### Finding the biaxial strain in the (001) plane at which NaLiSn4As4 (P2/m) has the required in-plane stress

This section looks for the biaxial strain in the (001) plane at which the in-plane stress of NaLiSn4As4 (P2/m) is −1.6 GPa, within 0.2 GPa. All runs use r2SCAN in VASP 6.6.1. The accessible settings are limited to -1.6, -0.8, +0.8 and +1.6 %, and no intermediate values can be run.

Starting at +1.6 %, the result is 1.6 GPa. It is known that more stretching needs more tensile stress. With the current value too high, the search moves to +0.8 %, and the run returns 0.9 GPa.

From a linear estimate through the last two runs, the target lies near −2.06 %. The run at −1.6 %, the closest available, gives −2.1 GPa. Since the results at −1.6 % and +0.8 % bracket the target, −0.8 % is tried next and gives −1.0 GPa. The search ends without a match. Settings −1.6 % and −0.8 % are neighbours, and their results bracket the target of −1.6 GPa, yet both fall outside the tolerance. Of the two, −1.6 % comes closest at −2.1 GPa. Linear interpolation places the target at about −1.24 %.

All runs described above are listed below in the order in which they were made.

| strain (%) | in-plane stress (GPa) |
|---|---|
| 1.6 | 1.6 |
| 0.8 | 0.9 |
| −1.6 | −2.1 |
| −0.8 | −1.0 |